I search for the pressure that gives TiN (rock salt) a volume per atom of 9.426 Å³, within 0.020 Å³. The runs use PET-OMat-S in UPET. Keep in mind that the setup allows 0, 3, 6, 9 and 12 GPa and nothing else.

My first run is at 3 GPa. It gives 9.522 Å³. So far the value comes out too high. I choose 9 GPa next because pressure lowers the volume per atom, and it gives 9.325 Å³. Going by a straight line through the last two points, the target lies at about 5.9 GPa. So I take 6 GPa, the nearest setting, which gives 9.421 Å³. That result is close enough to 9.426 Å³, and the search ends after three runs.